Find which of 10 crystals that contain hafnium has a formation energy within 0.07 eV/atom of -1.20 eV/atom. Each candidate is calculated in turn, using PET-OMat-S in UPET. The table gives the known mean atomic mass of each candidate.

```
candidate,structure,mean atomic mass (u)
Hf3Ti,Imm2,145.83
Hf4TiCrC2N4,Amm2,74.49
Hf2TaSi2,P4/mbm,118.82
Hf6BiSb,P-6m2,175.21
MgHfHg6,P-6m2,175.79
HfNiSn,half-Heusler,118.63
HfW2,cubic Laves,182.06
Zr3HfCN3,R3m,63.27
ZrHfN2,P4mm,74.43
HfCoSi2,Pmmm,73.40
```

Among crystals that contain hafnium, a higher mean atomic mass has mostly gone with a higher formation energy in earlier results, and we use this to choose.

First, MgHfHg6: 0.02 eV/atom. Above target, so the next candidate has a lower mean atomic mass. This is Hf4TiCrC2N4, at 74.49 u, giving -1.31 eV/atom. The value is too low. Moving to a higher mean atomic mass, HfNiSn (118.63 u) gives -0.63 eV/atom. Conclusion: the search, which took three runs, did not turn up a suitable crystal. By the guiding rule and the values obtained, the mean atomic mass ought to lie between 74.49 u and 118.63 u. No untried candidate is in that range. The result nearest to it came from Hf4TiCrC2N4, at -1.31 eV/atom.